At which strain along [1-100] under uniaxial stress does the mean nearest-neighbour distance of Mg2TiSiO6 (R3) reach 1.8792 Å, within 0.0008 Å? This is answered with RPBE calculations in SIESTA. Runs are available only at -3, -2, -1 and 0 %.

The search begins at 0 %, with a result of 1.8898 Å.
The value is too high. Since stretching a crystal usually moves its atoms apart, the next setting is −1 %, which gives 1.8848 Å.
By a linear estimate the target lies at about −2.1 %. The next run is at the nearest available setting, −2 %: 1.8789 Å.
This is within tolerance. The search ends.